Finding the strain along [001] under uniaxial stress that gives RhRu2 (C2/c) a target transverse strain

Runs with r2SCAN in VASP are used to find the strain along [001] under uniaxial stress at which the transverse strain of RhRu2 (C2/c) equals 0.8 % within 0.1 %. Calculations are available only at the following settings: -2.4, -1.2, +1.2 and +2.4 %.

At −1.2 %, the result is 0.4 %. The value so far is too low. Since a crystal that is stretched in one direction usually shrinks across it, the next run moves to −2.4 %, which gives 0.8 %. The search is complete, since the result now meets the target of 0.8 % within the tolerance. It used two runs.